# Picking out a crystal with the right density from crystals of space group P-6m2

Among 11 crystals of space group P-6m2, we look for one whose density comes to 4.738 g/cm³, allowing 0.400 g/cm³ either way. We calculate the density with PBE in VASP, one crystal at a time.

The following table gives the mean atomic mass of each candidate. These values are known before the search begins.

| candidate | mean atomic mass (u) |
|---|---|
| In2Cu2AgAu | 110.3 |
| Pt7Si4 | 134.4 |
| FeCo9 | 58.6 |
| Ti4ZnSiC2 | 38.6 |
| InAgAu2 | 154.2 |
| MgPb3 | 161.5 |
| La4As2O3 | 83.7 |
| InB3N4 | 25.4 |
| LaZnGa | 91.3 |
| CrMo3N4 | 49.5 |
| NiPtRu2 | 114.0 |

Let us use what is already known about crystals of space group P-6m2. For these crystals, earlier results show that a higher mean atomic mass mostly comes with a higher density, and this helps us decide which candidate to try.

We start with Pt7Si4, whose density comes out as 14.020 g/cm³. To bring the value down, a crystal with a lower mean atomic mass is needed. InB3N4, with a mean atomic mass of 25.4 u, gives 3.744 g/cm³. The last two results define a straight line, and that line meets the target at a mean atomic mass of about 35.9 u. Of the remaining candidates, Ti4ZnSiC2, with 38.6 u, is the best match. It gives 4.774 g/cm³. This lies close enough to 4.738 g/cm³, so the search ends with this crystal after three runs.